**Sifting through crystals that contain indium in pursuit of a given volume per atom**

Calculations with PET-OMat-S+D3(BJ) in UPET, made one candidate at a time, are used to find which of 9 crystals that contain indium reaches a volume per atom of 29.677 Å³, within 0.400 Å³. The table below gives the mean atomic mass, already known, for each of the candidates.

| candidate | mean atomic mass (u) |
|---|---|
| Al2GaInS6 (Cm) | 43.1 |
| Ga4In2Sb3As3 (P3m1) | 91.5 |
| Ga5InAs6 (P3m1) | 76.1 |
| In4TeSe2S (Cm) | 97.1 |
| In8Te2Se3S3 (P3m1) | 94.2 |
| InO (I4/mmm) | 65.4 |
| GaIn3N4 (P-43m) | 58.8 |
| AlGaIn2Te2Se2 (Pm) | 92.4 |
| AlGa4In2P7 (Imm2) | 53.7 |

Earlier results for crystals that contain indium show that those with a higher mean atomic mass mostly have a larger volume per atom as well, which helps to guide the choice.

1. For Al2GaInS6, the first crystal calculated, the volume per atom is 19.868 Å³.
2. That is too low, so the next candidate should have a higher mean atomic mass: Ga5InAs6, with 76.1 u. It gives 23.870 Å³.
3. The last result is too low. Going to a higher mean atomic mass means In4TeSe2S, with 97.1 u, and its result is 30.096 Å³.
4. A straight line through the last two results puts the target at a mean atomic mass of about 95.7 u. The nearest of the remaining candidates is In8Te2Se3S3, at 94.2 u, and it gives 29.473 Å³.

That settles it: this is the crystal that meets the target of 29.677 Å³.